Sought: the biaxial strain in the (0001) plane at which Al3AsPN (P3m1) has a density of 3.162 g/cm³, within 0.007 g/cm³. Calculated with PBEsol in VASP. Runs are possible only at the following settings: -1, 0, +1 and +2 %.

First run at +1 %: 3.118 g/cm³. So far the result is too low, and because stretching a crystal usually lowers its density, the search moves to -1 %: 3.203 g/cm³. By a straight line through the last two runs, the target lies near 0.0 %. At 0 %, the nearest available setting, the result is 3.165 g/cm³. This is within the tolerance. The search is complete after three runs.